Setting the band gap of Sc4InN5 (Immm) by way of the biaxial strain in the (010) plane

At which biaxial strain in the (010) plane does the band gap of Sc4InN5 (Immm) reach 0.534 eV, within 0.005 eV? Calculations with PBE in VASP should answer this. Keep in mind that runs are restricted to -1.6, -0.8, 0, +0.8 and +1.6 %.

We start at 0 % and get 0.603 eV. That is too high. One run alone does not tell which way to go, so the next is at +0.8 %. It gives 0.569 eV.

A straight line through the last two runs reaches the target at about +1.62 %. The nearest available setting is +1.6 %, which gives 0.536 eV. Close enough to the target of 0.534 eV. The search ends after three runs.